Searching crystals that contain sodium for a target elastic constant C12

Calculations with MACE at the MACE-MPA-0 level are applied to 12 crystals that contain sodium, one at a time, to find a crystal whose elastic constant C12 is 91 GPa within 3 GPa.

For each of the candidates, the formation energy has already been calculated in earlier work, and these values are collected in the table below.

\begin{tabular}{lrr}
\hline
candidate & structure & formation energy (eV/atom) \\
\hline
Na2Li2SO & R-3m & -1.1494 \\
Na2NbOsO6 & R-3 & -1.9775 \\
NaH & rock salt & -0.2584 \\
BaNaCePO6 & F-43m & -2.6277 \\
Na2CdSnO4 & P-6m2 & -1.4812 \\
Na3AgO2 & R-3c & -1.0451 \\
NaBiSe2 & R3m & -0.5834 \\
NaPd2O3 & R-3m & -0.8925 \\
Na2InSn & P6\_3/mmc & -0.1434 \\
NaCaSb & P4/nmm & -0.6710 \\
Na3TaS4 & P-43m & -1.0806 \\
NaLaZr2O6 & P4/mmm & -3.2548 \\
\hline
\end{tabular}

Among crystals that contain sodium, earlier results indicate that a higher formation energy mostly goes together with a lower elastic constant C12, which served as a guide in selecting the next candidate.

Calculated first, Na2InSn has an elastic constant C12 of 29 GPa. As the result falls short of the target, the search turns to a crystal with a lower formation energy, namely Na2NbOsO6 (-1.9775 eV/atom), and obtains 90 GPa. With a result of 90 GPa, Na2NbOsO6 satisfies the target of 91 GPa, and the search ends after two runs.